## Finding a suitable elastic constant C12 among crystals that contain tin

Using PBE+D3(BJ) in the unnamed code, we calculate the elastic constant C12 of 13 crystals that contain tin one at a time until one reaches 87.4 GPa, within 1.0 GPa. Each candidate's mean nearest-neighbour distance is known from earlier calculations. These values are shown below.

```
candidate          mean nearest-neighbour distance (Å)
SnS2 (CdI2 type)                                2.5833
Pt2SnS6 (P-3m1)                                 2.4547
Nb2SnS6 (P-3m1)                                 2.5034
ZnSnSe2 (R3m)                                   2.5605
WSnSeS3 (P3m1)                                  2.5246
CuSnO2 (P4mm)                                   2.0240
PtSnSe2S2 (P3m1)                                2.5417
PtSnS4 (P-3m1)                                  2.4865
VSnSe4 (P-3m1)                                  2.6120
HfSnTe4 (P-3m1)                                 2.9134
TiSn3Se4S4 (P3m1)                               2.5945
PtSnTe4 (P3m1)                                  2.8376
NbSnS4 (P-3m1)                                  2.5223
```

Among crystals that contain tin, a larger mean nearest-neighbour distance has mostly gone together with a lower elastic constant C12 in earlier results, and the search makes use of this.

The first candidate is PtSnS4, and its elastic constant C12 comes out as 47.4 GPa. This is too low, so a crystal with a smaller mean nearest-neighbour distance is chosen next: CuSnO2, with a mean nearest-neighbour distance of 2.0240 Å. It gives 87.9 GPa. The search thus ends with this crystal, which matches the target of 87.4 GPa within the tolerance. In total it took two runs.